## Adjusting the minimum direct gap of ZnBe10CdO12 (P1) by biaxial strain in the (010) plane

Using HSE06@PBE in GPAW 26.7.0, we look for the biaxial strain in the (010) plane at which ZnBe10CdO12 (P1) reaches a minimum direct gap of 5.00 eV, allowing a deviation of 0.02 eV. These calculations start from structures relaxed with PBE, not with the method used for the properties themselves. We cannot choose the setting freely, because runs are possible only at 0, +1, +2 and +3 %.

A first calculation at +2 % yields 4.81 eV.

The result is too low, but from one point we cannot yet see the direction. A second run at +1 % gives 4.92 eV.

A linear estimate based on the last two runs places the target at roughly +0.3 %. At 0 %, the closest setting we can use, the result is 5.01 eV.

With this value inside the tolerance, the search is complete after three runs.